Which biaxial strain in the (111) plane puts the volume per atom of CeO2 (fluorite) at 13.21 Å³, within 0.01 Å³? Calculations with PBEsol in GPAW 26.7.0 settle it. Runs are only available at 0, +0.5, +1 and +1.5 %.

I started at 0 % and got 13.16 Å³. Since stretching a crystal usually gives it more volume and the value so far is too low, +1 % is the next setting to try. It gives 13.27 Å³. A straight line through the last two runs reaches the target at about +0.45 %. The nearest available setting is +0.5 %, which gives 13.21 Å³. That meets the target of 13.21 Å³ within the tolerance, so no further runs are needed.